Screening films that contain arsenic for a target electron affinity

For 9 films that contain arsenic I look for an electron affinity of 4.391 eV, allowing 0.020 eV. The electron affinity is calculated in GPAW with LDA, one candidate after another. Before these calculations I relaxed the crystal structures with a different method, PBE. Earlier calculations give the following values of band gap for the candidates.

<table>
<tr><th>candidate</th><th>crystal structure</th><th>film</th><th>band gap (eV)</th></tr>
<tr><td>AlGaSbAs(11-20)</td><td>P3m1</td><td>8.5 Å</td><td>1.0</td></tr>
<tr><td>InAs(110)</td><td>zinc blende</td><td>10.9 Å</td><td>0.5</td></tr>
<tr><td>Al4GaAsP4(010)</td><td>Cm</td><td>3.9 Å</td><td>2.1</td></tr>
<tr><td>BeGeAsP(11-20)</td><td>R3m</td><td>7.6 Å</td><td>0.3</td></tr>
<tr><td>In5Sb2As3(110)</td><td>–</td><td>11 Å, Sb at the surface</td><td>0.3</td></tr>
<tr><td>In2B2AsP3(11-20)</td><td>–</td><td>7 Å, As at the surface</td><td>0.4</td></tr>
<tr><td>Ga2In2SbAsN2(11-20)</td><td>–</td><td>7 Å, Sb at the surface</td><td>0.2</td></tr>
<tr><td>AlGaAsN(11-20)</td><td>P3m1</td><td>3.6 Å</td><td>2.1</td></tr>
<tr><td>Ga5As3P2(110)</td><td>–</td><td>10 Å, P at the surface</td><td>0.8</td></tr>
</table>

I choose candidates with the help of earlier results for films that contain arsenic: in these, the band gap and the electron affinity mostly move in opposite directions, so a larger band gap points to a smaller electron affinity.

In2B2AsP3(11-20) comes first and gives 4.562 eV.

To bring the value down I take Ga5As3P2(110), whose band gap of 0.8 eV is larger. It yields 4.523 eV.

That is too high, so I turn to a crystal with a larger band gap: AlGaSbAs(11-20), whose band gap is 1.0 eV. It gives 4.237 eV.

After three runs, I have not found a suitable crystal. The results and the search rule place the band gap of the wanted crystal between 0.8 eV and 1.0 eV, and no candidate left untried lies in that interval. The nearest value I obtained was 4.523 eV, for Ga5As3P2(110).